Which of 10 films that contain indium has an ionisation energy of 5.72 eV, within 0.04 eV? We calculate the ionisation energy one candidate at a time with HSE06 in VASP. We take the structures from an earlier relaxation with PBE. We start from the band gap of each candidate, which earlier calculations provide. These values appear in the table below.

```
candidate          crystal structure                     film  band gap (eV)
InN(110)                 zinc blende                    3.6 Å           1.98
AlIn2SbAs2(11-20)               P3m1                    6.6 Å           1.04
GaInSb2(11-20)                  P3m1                    4.5 Å           1.95
Ga3InO6(100)                       –  12 Å, In at the surface           3.56
InAgSe2(110)                   I-42d                    8.8 Å           1.87
InCuSe2(110)                   I-42d                    8.3 Å           1.49
Ga2InAs3(100)                  I-4m2                   10.4 Å           1.36
LiInTe2(110)                   I-42d                    4.6 Å           2.45
Sc2InN3(10-10)                 P-3m1                   11.3 Å           0.85
AlGaInAs3(11-20)                P3m1                    6.3 Å           1.03
```

Earlier results for films that contain indium suggest a rule of thumb. If the band gap is larger, the ionisation energy is mostly higher as well, and this steers the search.

Our first calculation, for Ga2InAs3(100), yields 5.23 eV.

The result is too low. Next comes InAgSe2(110), whose band gap is larger at 1.87 eV, and it yields 6.24 eV.

Fitting a straight line to the last two results gives about 1.61 eV for the band gap. The closest candidate left is InCuSe2(110) (1.49 eV), which yields 5.71 eV.

This crystal matches the target of 5.72 eV, and the search ends.